## Tuning the band gap of Ca3In2As4 (Pnnm) by biaxial strain in the (010) plane

Calculations with HSEsol in VASP were used to locate the biaxial strain in the (010) plane at which the band gap of Ca3In2As4 (Pnnm) came to 0.712 eV, within 0.010 eV. The calculations were carried out on structures relaxed with PBEsol. Only the settings -3, -1.5, 0, +1.5 and +3 % were available for the calculations.

The first run, at 0 %, gave 0.798 eV. With the value above the target and only one run available, the direction was unknown. A second run at -1.5 % gave 0.873 eV. Drawing a straight line through the last two points gave an estimate of about +1.7 %. The nearest available setting was +1.5 %, which gave 0.719 eV. This met the target of 0.712 eV within the tolerance, completing the search after three runs.